Which crystal should we pick? The candidates are 10 crystals of space group P3m1. The goal is an effective hole mass of 0.39 mₑ, within 0.04 mₑ. We compute the effective hole mass of each candidate separately, with r2SCAN+rVV10 in VASP.

From earlier calculations, we have the following values of band gap.

| candidate | band gap (eV) |
|---|---|
| YAlO3 | 3.56 |
| ScGeBi3Te7 | 0.98 |
| WMoTe2S2 | 0.63 |
| GeBi2Sb2Te7 | 0.56 |
| HgPbS2 | 0.96 |
| Ga3InS4 | 1.71 |
| GeBi3SbSe7 | 0.50 |
| TiSiC2 | 1.21 |
| HfSeS | 1.03 |
| PtSnS4 | 1.15 |

We can use a trend seen in crystals of space group P3m1. Those with a larger band gap mostly have a larger effective hole mass. The first candidate is YAlO3. Its effective hole mass comes out at 1.30 mₑ. Since the value exceeds the target, the next candidate should have a smaller band gap. This is Ga3InS4, at 1.71 eV, which yields 0.45 mₑ. Too high, so the next pick has a smaller band gap. That is TiSiC2, at 1.21 eV, and it comes out at 0.38 mₑ. This crystal is the one we were looking for.